### Finding the biaxial strain in the (110) plane that gives CoSi2 (fluorite) the wanted volume per atom

Goal: a volume per atom of 12.555 Å³ for CoSi2 (fluorite), within 0.020 Å³, by tuning the biaxial strain in the (110) plane. Calculations: LDA in CP2K. My runs have to be done at one of 0, +1, +2 and +3 %.

Run 1 at 0 %: 12.222 Å³. Result is too low. From physics, stretching a crystal usually gives it more volume. Next I ran +2 %, and it gave 12.468 Å³.

By a straight line through the last two results, the target lies at about +2.7 %. I ran the nearest setting, +3 %, and got 12.564 Å³. Close enough to 12.555 Å³. Search done.

Here are all the runs described above, in the order I made them.

\begin{tabular}{lr}
\hline
strain (\%) & volume per atom (Å³) \\
\hline
0 & 12.222 \\
2 & 12.468 \\
3 & 12.564 \\
\hline
\end{tabular}